We want to know the biaxial strain in the (0001) plane at which Si2Ge (P-3m1) has a strain normal to the plane of 0.727 %, to within 0.090 %. The runs below were done with PBEsol in GPAW 26.7.0. Calculations are available only at the following settings: -2, -1, +1 and +2 %.

Starting at +2 %, we obtain −0.825 %. At this point the result is too low. It is known that a crystal that is stretched in a plane usually gets thinner across it. The search therefore continues with −1 %, and the value becomes 0.444 %. From a linear estimate based on the last two runs, the target should lie at about −1.7 %. Running at −2 %, the closest available setting, gives 0.912 %. The search ends without a match. Between −2 % and −1 % the result crosses 0.727 %, yet both miss the tolerance. −2 % comes closest, giving 0.912 %. By linear interpolation, the target would be reached near −1.6 %.